Searching crystals of space group I4/m for a wanted volume per atom

The task here is to pick out, from 11 crystals of space group I4/m, one with a volume per atom of 26.63 Å³ to within 0.60 Å³. The volume per atom is calculated one crystal after another, using r2SCAN in the unnamed code.

For reference, the mean atomic mass of each candidate, known beforehand:

\begin{tabular}{lr}
\hline
candidate & mean atomic mass (u) \\
\hline
Ca2LiRuO6 & 28 \\
Ir4W & 191 \\
Sr2MgWO6 & 48 \\
Ta4W & 182 \\
Cu4Pd & 72 \\
Ca2ZrTiO6 & 32 \\
Mg4ZnO5 & 24 \\
CdSn4Se5 & 98 \\
Sr5TeSe4 & 88 \\
Sc5As4Se & 60 \\
Hf5Se4 & 134 \\
\hline
\end{tabular}

Guide for the choice: in earlier results for crystals of space group I4/m, those with a higher mean atomic mass mostly also have a larger volume per atom. Candidate 1 is Sc5As4Se, with a volume per atom of 20.47 Å³. Too low. Going to a higher mean atomic mass, I picked CdSn4Se5 (98 u), which gives 26.62 Å³. That is the one. Finished after two runs.